The task is to find the biaxial strain in the (001) plane at which Zn3Te2S (C222) has an in-plane stress of −0.99 GPa, allowing a deviation of 0.20 GPa. To do so, we perform calculations with PBEsol in VASP 6.6.1. The available settings are limited to -2.4, -1.2, +1.2 and +2.4 %, and the answer must be sought among these.

A first calculation is made at +2.4 %. The result is 1.63 GPa. The value so far is too high. We know that more stretching needs more tensile stress, so the next setting to try is −1.2 %. It gives −0.94 GPa. This lies within the tolerance, and we stop the search at this point.